The search looks among 8 crystals of space group P4/nmm for one with a band gap of 0.93 eV, to within 0.20 eV. Candidates are calculated one after the other with mBJ in VASP. The calculations start from structures that had already been relaxed with PBEsol.

The candidates and their known mean atomic mass are as follows:

```
candidate    mean atomic mass (u)
Na2ScH4ClO4                    16
NaAuSe                        100
Pb2SeS                        131
BaIF                           94
NaAgSe                         70
Na2AlH4ClO4                    15
LiBeSb                         46
BaSrZrSnO6                     53
```

The choice is guided by a trend seen in earlier results for crystals of space group P4/nmm: those with a higher mean atomic mass mostly show a smaller band gap.

For the first candidate, BaIF, the result is 4.90 eV.

That is too high, so a crystal with a higher mean atomic mass comes next: Pb2SeS, whose mean atomic mass is 131 u. It gives 0.89 eV.

Since the value is within the tolerance, this crystal is the answer, and no further crystals need to be checked.